Calculations with r2SCAN+rVV10 in the unnamed plane-wave code were used to find the biaxial strain in the (001) plane giving Y2Zr2O7 (Fd-3m) a minimum direct gap of 3.29 eV, within 0.01 eV. Only the settings -2.4, -1.6, -0.8 and 0 % were available for the runs.

The run at 0 % came first and gave 3.36 eV. After the first run at an extreme setting gave a value that was too high, the search was limited to settings on one side. The result for -0.8 % was 3.29 eV. The value lay within the tolerance, which ended the search.